### Finding the strain along [010] under uniaxial stress that gives SrSnO3 (Imma) the wanted density

Task: find the strain along [010] under uniaxial stress at which the density of SrSnO3 (Imma) reaches 6.294 g/cm³, within 0.006 g/cm³. We answer this with HSE06 calculations in VASP. The available settings are 0, +1.2, +2.4 and +3.6 %. No other values can be used.

Run 1 is at 0 %. We get 6.375 g/cm³. The value so far is too high. Since stretching a crystal usually lowers its density, we move to +1.2 %. It gives 6.335 g/cm³. A straight line through the last two points crosses the target near +2.4 %. The closest setting we can run is +2.4 %. It gives 6.295 g/cm³. We are close enough to 6.294 g/cm³ now, so we stop. In total we made three runs.